Search over strain along [001] under uniaxial stress for a target mean nearest-neighbour distance in ZnSiAs2 (I-42d)

Task for ZnSiAs2 (I-42d): tune the strain along [001] under uniaxial stress until the mean nearest-neighbour distance hits 2.4003 Å, within 0.0006 Å. All runs use HSE06 in VASP. We can run the calculations only at 0, +1.2, +2.4 and +3.6 %.

First run at 0 %: 2.3873 Å. The value so far is too low. Since stretching a crystal usually moves its atoms apart, the next run moves to +2.4 %, which gives 2.3954 Å. The linear estimate from the last two runs points to +3.9 %. We run at +3.6 %, the closest setting we have, and get 2.3999 Å. That lies close enough to 2.4003 Å, and the search ends after three runs.